A target minimum direct gap among crystals that contain antimony

Which of 13 crystals that contain antimony has a minimum direct gap of 0.617 eV, within 0.100 eV? Candidates are calculated one at a time with mBJ using VASP 6.6.1. The crystal structures were relaxed with PBEsol before these calculations.

Below is the mean atomic mass of each candidate, known before the search.

<table>
<tr><th>candidate</th><th>structure</th><th>mean atomic mass (u)</th></tr>
<tr><td>Sr2GaSbO6</td><td>P4/mbm</td><td>46.27</td></tr>
<tr><td>ScNiSb</td><td>half-Heusler</td><td>75.14</td></tr>
<tr><td>CaMg2Sb2</td><td>P-3m1</td><td>66.44</td></tr>
<tr><td>In3SbP2</td><td>I-4m2</td><td>88.03</td></tr>
<tr><td>GaAlSb2</td><td>R3m</td><td>85.06</td></tr>
<tr><td>Li2CuSb</td><td>F-43m</td><td>49.80</td></tr>
<tr><td>In5SbP4</td><td>I-4</td><td>81.98</td></tr>
<tr><td>TaSbO5</td><td>Amm2</td><td>54.67</td></tr>
<tr><td>Al2Ga3InSb6</td><td>P31m</td><td>92.38</td></tr>
<tr><td>Li2BiSbO6</td><td>R3</td><td>44.06</td></tr>
<tr><td>KSbO3</td><td>R-3</td><td>41.77</td></tr>
<tr><td>GaIn3Sb2As2</td><td>Fmm2</td><td>100.94</td></tr>
<tr><td>Li4CuAuSb2</td><td>R3m</td><td>66.47</td></tr>
</table>

The choice of candidate relies on earlier results for crystals that contain antimony. In those results, the minimum direct gap is mostly smaller where the mean atomic mass is higher.

The first crystal tried is GaAlSb2, with a minimum direct gap of 1.159 eV. The result is above the target. The next candidate should have a higher mean atomic mass. That is Al2Ga3InSb6, at 92.38 u, which gives 0.624 eV. This crystal meets the target. No further candidates were checked.